# Tuning HfSe2 (single layer) to a chosen band gap by varying the biaxial strain in its plane

The question here is at which biaxial strain in its plane the band gap of HfSe2 (single layer) reaches 0.498 eV, within 0.020 eV. We answer it with PBE+SOC calculations in FLEUR. Before these calculations, all structures had been relaxed with PBEsol. Runs can be done at -0.8, 0, +0.8 and +1.6 %, but not at any setting in between or beyond.

A first calculation at +0.8 % yields 0.397 eV. Since the result is too low and the direction is not yet known, we make a second run at −0.8 %. The result is 0.177 eV. A linear estimate from the last two runs points to about +1.53 %. We use +1.6 %, the nearest setting we can run, and obtain 0.500 eV. That is close enough to the target of 0.498 eV, so the search ends after three runs.

The following table gathers the runs above, listed in the sequence in which they were performed.

| strain (%) | band gap (eV) |
|---|---|
| 0.8 | 0.397 |
| −0.8 | 0.177 |
| 1.6 | 0.500 |